We search for the biaxial strain in its plane that brings the minimum direct gap of WSeS (single layer) to 1.429 eV within 0.030 eV, using PBE+SOC in VASP 6.6.1. Runs are available at -2, -1, 0, +1 and +2 % and at no other setting.

The first run, at +1 %, gives 1.305 eV. The result is too low. One point does not fix the direction, so we test 0 %, which yields 1.429 eV. That meets the target of 1.429 eV within the tolerance, and the search stops after two runs.